Calculations with PBEsol in GPAW were run one candidate at a time to find which of 8 crystals of space group C2 gives a band gap of 4.62 eV within 0.20 eV. Structural relaxation had been done separately, with PBE.

Known values of the mean atomic mass for the candidates are tabulated below.

| candidate | mean atomic mass (u) |
|---|---|
| HfSiSn2O8 | 47.67 |
| LuScSi2O7 | 35.28 |
| GaIn10Pb | 118.76 |
| Al8Cu3Rh | 42.45 |
| ScAlSi2O7 | 21.83 |
| GaIn10Ge | 107.55 |
| SiSn2PbO8 | 50.06 |
| GaIn10Sn | 111.39 |

The candidates were ordered using a trend found in earlier results for crystals of space group C2: those with a higher mean atomic mass mostly had a smaller band gap.

Run one was done for Al8Cu3Rh and gave 0.00 eV. Too low. The next candidate, ScAlSi2O7, had a lower mean atomic mass (21.83 u) and gave 4.51 eV. This crystal matched the requirement, and the search ended after two runs.